Which of 9 films that contain germanium has an electron affinity of 4.102 eV, within 0.040 eV? The electron affinity is calculated with optB88-vdW in VASP, one candidate at a time. Before these calculations, all structures had been relaxed with PBE. For each candidate, the band gap is known from earlier calculations:

```
candidate        crystal structure              film  band gap (eV)
Si3Ge(100)                    P2/m  19.2 Å, H-capped           0.80
SiGe(110)              zinc blende   9.9 Å, H-capped           1.19
GeSnSe2(11-20)                 R3m             6.2 Å           0.60
GeSnTeSe(11-20)                R3m             4.2 Å           0.99
Ge3C(11-20)                   P3m1             7.3 Å           0.19
Ge2TeS(010)                     Cm             4.0 Å           1.02
Si5Ge(11-20)                  P3m1   7.8 Å, H-capped           1.32
BeGeAs2(11-20)                 R3m             9.7 Å           0.22
Si2GeC(100)                 Pmn2_1            10.0 Å           0.39
```

The choice among films that contain germanium is guided by earlier results. Within films that contain germanium, a larger band gap mostly comes with a smaller electron affinity.

1. A first calculation for Ge3C(11-20) yields 4.500 eV.
2. Too high, so the search moves to a larger band gap. GeSnSe2(11-20), with 0.60 eV, gives 4.334 eV.
3. A linear estimate from the last two results gives a band gap of about 1.17 eV. Of the remaining candidates, SiGe(110) (1.19 eV) is closest. It yields 3.620 eV.
4. A straight line through the last two results puts the target at a band gap of about 0.79 eV. Si3Ge(100) comes nearest among those left, at 0.80 eV, and gives 4.089 eV.

The crystal matches the target of 4.102 eV. The search ends after four runs.